Search over strain along [001] under uniaxial stress for a target volume per atom of MgZn5S6 (Cm)

Task: find the strain along [001] under uniaxial stress at which MgZn5S6 (Cm) has a volume per atom of 19.94 Å³ ± 0.01 Å³, using PET-MAD-S 1.6+D3(BJ) in UPET. Runs can be done only at 0, +1, +2 and +3 %.

We start at 0 % and obtain 19.79 Å³. So far the result is too low, and stretching a crystal usually gives it more volume. The search therefore moves to +2 % and obtains 19.92 Å³. The target is still not reached after a step in the right direction, so the next run is at +3 %: 19.98 Å³. Neither +2 % nor +3 %, two neighbouring settings, gives a result within the tolerance, although 19.94 Å³ lies between their results. +2 % comes closest with 19.92 Å³. The interpolated setting is about +2.3 %.